## Which of the crystals that contain zinc reaches the wanted density

The search covers 12 crystals that contain zinc and looks for a density of 5.95 g/cm³, allowing 0.08 g/cm³. Candidates are calculated singly with LDA, using GPAW 26.7.0. The following table lists the known mean atomic mass of each candidate.

```
candidate	mean atomic mass (u)
ZnCdSe2 (R3m)	83.9
Zn3CdS4 (P3m1)	54.6
Zn2BeSe3 (I-4m2)	62.8
Ca3ZnO4 (Pm-3m)	31.2
Sr2ZnMoO6 (Fm-3m)	43.3
MgZnO2 (Pmn2_1)	30.4
TiZnN2 (P3m1)	35.3
RbZn4As3 (P4/mmm)	71.5
LiZn (CsCl type)	36.2
LiZnSb (half-Heusler)	64.7
ZnPt (CsCl type)	130.2
TiZn (CsCl type)	56.6
```

The choice is guided by earlier results for crystals that contain zinc, where the density is mostly higher when the mean atomic mass is higher.

The first candidate is LiZnSb, whose density comes out as 5.38 g/cm³. This is too low, so the next candidate should have a higher mean atomic mass. The choice is ZnCdSe2, whose mean atomic mass is 83.9 u, and it gives 5.77 g/cm³. The result falls short of the target, so the search moves to ZnPt, whose mean atomic mass of 130.2 u is higher. It gives 15.98 g/cm³. The search finishes without success after three runs. The computed values, read together with the selection rule, narrow the expected mean atomic mass to the range from 83.9 u to 130.2 u, and no candidate that has not yet been run lies within it. The closest of the completed calculations was for ZnCdSe2, which gave 5.77 g/cm³.